Target: a density of 7.6 g/cm³, give or take 0.2 g/cm³. Candidates: 8 crystals of space group P4/mmm that contain ruthenium. Method: r2SCAN+rVV10 in the unnamed plane-wave code, one crystal per run.

For each candidate we already have the mean atomic mass:

```
candidate  mean atomic mass (u)
NiRuSi4                    45.4
Al2CoRu                    53.5
Ti3Ru2Mo                   73.6
Al3NiRu2                   57.0
Al4Ni3Ru                   48.1
TaCo2Ru                   100.0
Ti5Ru3                     67.8
Be2PtRu                    78.5
```

The choice is guided by earlier results for crystals of space group P4/mmm that contain ruthenium, in which a higher mean atomic mass mostly meant a higher density.

Starting with Al4Ni3Ru, we get a density of 6.6 g/cm³. The result is below the target, so we move to a higher mean atomic mass. Al2CoRu has 53.5 u and gives 7.2 g/cm³. A linear estimate puts the required mean atomic mass at about 57.1 u. Among the remaining crystals Al3NiRu2, at 57.0 u, is nearest. Its result is 7.4 g/cm³. This is the crystal that was sought, with a value matching 7.6 g/cm³.